**Finding a crystal with a chosen formation energy among crystals of four elements**

One at a time, candidates from 16 crystals of four elements are calculated with PBEsol in Quantum ESPRESSO, until one shows a formation energy of -0.83 eV/atom within 0.10 eV/atom.

For each candidate, the mean nearest-neighbour distance is already known from earlier calculations:

| candidate | structure | mean nearest-neighbour distance (Å) |
|---|---|---|
| Ca2ScNbO6 | Pmm2 | 2.004 |
| Hf2SiGeO8 | Cmm2 | 1.873 |
| TiSi2GeO8 | P3m1 | 1.663 |
| CoNiPdPt | P2/m | 2.594 |
| SrCaW2S6 | P4/mmm | 2.517 |
| MgCd4Te3Se2 | R3m | 2.690 |
| ScAlIn2As4 | P3m1 | 2.562 |
| MgZnCu2O4 | P3m1 | 1.945 |
| CsKGeF6 | P3m1 | 2.053 |
| SrCuPbO4 | I4mm | 2.061 |
| Al2InAsP2 | Imm2 | 2.410 |
| Al2Ga2Sb3N | P-4m2 | 2.444 |
| ZrHfRu2N4 | P2/m | 2.169 |
| Hf2NbWC4 | C2/m | 2.221 |
| HgPbSeS | P3m1 | 2.666 |
| Cs4HfSnCl12 | R-3m | 2.717 |

Among crystals of four elements, a larger mean nearest-neighbour distance has mostly gone with a higher formation energy in earlier results, and the search uses this as a guide.

The search starts with MgCd4Te3Se2, whose formation energy comes out as -0.53 eV/atom.

The result is above the target. The next candidate, CoNiPdPt, has a smaller mean nearest-neighbour distance of 2.594 Å and gives 0.03 eV/atom.

Contrary to the rule of thumb, CoNiPdPt took the value further from the target. The mean nearest-neighbour distance is evidently not the only factor, and the search goes on. Since the value is too high, the search turns to a smaller mean nearest-neighbour distance, choosing Al2InAsP2 (2.410 Å). It gives -0.41 eV/atom.

Joining the last two results with a straight line points to a mean nearest-neighbour distance of roughly 2.234 Å. Of those left, Hf2NbWC4, at 2.221 Å, is nearest. It gives -0.69 eV/atom.

A linear estimate places the target at a mean nearest-neighbour distance of about 2.127 Å. The nearest candidate still available is ZrHfRu2N4, with 2.169 Å, and its result is -0.91 eV/atom.

Since the value is within the tolerance, this crystal is the answer, and no further crystals need to be checked.